Among crystals that contain antimony, one crystal with the wanted effective electron mass

Among 10 crystals that contain antimony, a crystal is sought whose effective electron mass is 0.157 mₑ, within 0.020 mₑ. Each candidate is calculated in turn with PBE, using GPAW 26.7.0.

Earlier calculations give the band gap of each candidate, listed below.

| candidate | band gap (eV) |
|---|---|
| InCd2SbS4Br2 (Cm) | 1.311 |
| CdSb2 (Pna2_1) | 0.577 |
| CaMg2Sb2 (P-3m1) | 0.824 |
| K2AgSb (Cmcm) | 1.173 |
| HgSbAsO6 (P312) | 0.369 |
| Na4TaSbAs4 (I222) | 1.275 |
| BiSbAs2O10 (P-1) | 1.146 |
| K2NaAu3Sb2 (R-3m) | 0.881 |
| Al5GaSb2As4 (P1) | 0.880 |
| Ca4B3SbO10 (Cm) | 2.910 |

For crystals that contain antimony, previous results indicate that the effective electron mass is mostly larger where the band gap is larger. Candidates are chosen accordingly.

The first candidate is CaMg2Sb2, whose effective electron mass comes out as 0.300 mₑ. Since the result is too high, HgSbAsO6 is chosen next for its smaller band gap of 0.369 eV. The result is 0.155 mₑ. This lies within the tolerance of the target, and the crystal is the one looked for. The search ends after two runs.